For VC (rock salt), the question is which pressure yields a Fermi velocity of 4.673 ×10⁵ m/s, within 0.020 ×10⁵ m/s. The answer is sought through optB88-vdW calculations performed with CP2K 2026.2. Calculations are available only at the following settings: 0, 5, 10, 15 and 20 GPa.

A first calculation is made at 0 GPa, with the result 4.497 ×10⁵ m/s.
An extreme setting was used for the first run, and the resulting value fell short of the target. The remaining settings all lie on one side of it. Of these, 10 GPa came next and gave 4.660 ×10⁵ m/s.
The target is thereby reached within the tolerance, which ends the search after a total of two runs.